Reaching a set volume per atom in Au (fcc) by changing the biaxial strain in the (001) plane

For Au (fcc), which biaxial strain in the (001) plane brings the volume per atom to 17.490 Å³, within 0.009 Å³? We calculate it with r2SCAN, using the unnamed code. Only -2, -1, 0, +1 and +2 % are possible settings for a run here.

At 0 % the result is 17.525 Å³. The value so far is too high. Since stretching a crystal usually gives it more volume, the next setting to try is -2 %, and it gives 17.399 Å³.

A straight line through the last two runs reaches the target at about -0.6 %. The nearest available setting is -1 %, and it gives 17.488 Å³. The result matches 17.490 Å³ within the tolerance, which ends the search after three runs.